# Finding the share of F replaced by Cl that gives SrF2 (fluorite) a target lattice parameter a

For SrF2 (fluorite), we search for the share of F replaced by Cl that gives a lattice parameter a of 6.842 Å within 0.050 Å, using vdW-DF-C09 in SIESTA. Runs exist only at the following settings: 0, 25, 50, 87.5 and 100 %.

The search begins at 0 %, which gives 5.788 Å. A value that is too low at the outermost setting leaves only one direction open. The search therefore tries 50 % next and obtains 6.458 Å. A linear estimate from the last two runs puts the target near 79 %. We run at 87.5 %, the closest setting available, and obtain 6.818 Å. The target, 6.842 Å, is reached within the tolerance, and the search stops.

Here, in chronological order, are all the runs covered above.

```
share replaced (%),a (Å)
0,5.788
50,6.458
87.5,6.818
```